Target: a density of 11.3 g/cm³ for Ag (fcc), within 0.1 g/cm³. Setting to vary: pressure. Each value is calculated with PBEsol in VASP 6.6.1. The setting is limited to a fixed set. It can take 0, 2, 4 and 6 GPa, and nothing in between.

The first run is at 0 GPa. It gives 10.8 g/cm³.

So far the value is too low. Physics helps here: pressure raises the density. The next run therefore uses 2 GPa and gives 10.9 g/cm³.

The direction is right, so we keep going. At 6 GPa, the result is 11.3 g/cm³.

This meets the target of 11.3 g/cm³. The search took three runs.

The table sums up the runs. The rows follow the order of calculation.

| pressure (GPa) | density (g/cm³) |
|---|---|
| 0 | 10.8 |
| 2 | 10.9 |
| 6 | 11.3 |